At which pressure does the minimum optical phonon frequency of Na2S (antifluorite) reach 241.48 cm⁻¹, to within 3.00 cm⁻¹? Calculations with PBEsol in VASP 6.6.1 answer the question. The available runs cover 0, 2, 4 and 8 GPa and nothing in between.

A first run at 0 GPa returns 185.44 cm⁻¹. With the first run at an extreme setting already falling short, the search can move in one direction only. It continues with 4 GPa and obtains 222.76 cm⁻¹. The result is closer, but not yet at the target, so we continue to 8 GPa and get 243.30 cm⁻¹. This result falls inside the tolerance, and the search stops here.